The aim was a minimum direct gap of 1.482 eV for MoSe2 (R3m), within 0.010 eV, by adjusting the number of layers. All runs were PW91 calculations in VASP. I should mention that the crystal structures were relaxed beforehand with PBE+D3(BJ), not with the method used here. I should mention that I'm limited to 1, 2, 3 and 5 layers, and runs at any other setting aren't possible.

The first run, at 5 layers, gave 1.266 eV. The first run used a setting at one end of the range, and its result was too low. That leaves only the settings on one side, so I tried 3 layers next, which gave 1.413 eV. The last step helped but fell short, so the next run went further, to 2 layers. The result was 1.485 eV. That falls within the tolerance, so no further runs were needed.